This search asks which strain along [11-20] under uniaxial stress gives SiGe11 (P3m1) a volume per atom of 23.75 Å³, with a tolerance of 0.02 Å³. The answer comes from a series of calculations with PBE in the unnamed code. Only -1.5, -0.75, 0, +0.75 and +1.5 % are available as settings for the runs, and any answer must be chosen from among them.

Our first calculation, at 0 %, yields 23.55 Å³. Because the current value is too low, we need to push it the other way. Here a basic physical fact helps: stretching a crystal usually gives it more volume. Following it, we choose +0.75 % and obtain 23.67 Å³. From a linear estimate based on the latest two runs, the target should be reached at about +1.25 %. We choose +1.5 % as the nearest setting and obtain 23.79 Å³. Here the search ends without a match. The settings +0.75 % and +1.5 % sit next to each other, and the target 23.75 Å³ falls between their results, but both miss it by more than the tolerance allows. The nearest is +1.5 %, which gives 23.79 Å³, and drawing a straight line between the two results suggests the target would be met at about +1.25 %.